Tuning the density of Zr2TiWSi4 (Pm) by biaxial strain in the (001) plane

This section determines the biaxial strain in the (001) plane for which the density of Zr2TiWSi4 (Pm) is 6.687 g/cm³ within 0.008 g/cm³. All runs use PET-OMat-S in UPET 0.3.1. Runs are available at 0, +0.75, +1.5 and +2.25 % and at no intermediate or further settings.

The run at 0 % is the first and gives 6.804 g/cm³.
So far the result is too high. From physics, stretching a crystal usually lowers its density. Accordingly, +1.5 % was run next, and it gave 6.686 g/cm³.
Since this is close enough to 6.687 g/cm³, the search is complete.